For HfO2 (P2_1/c), the strain normal to the plane should come to −1.1 %, within 0.2 %, and the task is to find the biaxial strain in the (001) plane that does this. Calculations are made with MACE-MPA-0 in MACE. The calculations can be set up at -2.4, -1.2, +1.2 and +2.4 %, and at no other settings.

At −2.4 % the result is 2.1 %.

So far the result is too high. It is known that a crystal that is stretched in a plane usually gets thinner across it. That points to +1.2 % as the next setting, and it gives −1.0 %.

This meets the target of −1.1 % within the tolerance, which ends the search.